The question here is at which biaxial strain in the (0001) plane the minimum direct gap of Mg3Sb2 (P-3m1) reaches 1.906 eV, within 0.020 eV. Calculations with G0W0@PBEsol in VASP are used to answer it. Before these calculations, all structures were relaxed with r2SCAN. Calculations are available only at the following settings: -2.25, -1.5, -0.75 and 0 %.

The search opens with a run at 0 %, which gives 1.647 eV. The opening run was placed at the edge of the range of settings. Its result fell short of the target, which leaves only the settings on one side to explore. Moving to -1.5 % gives 1.899 eV. This is close enough to 1.906 eV to end the search, which took two runs in total.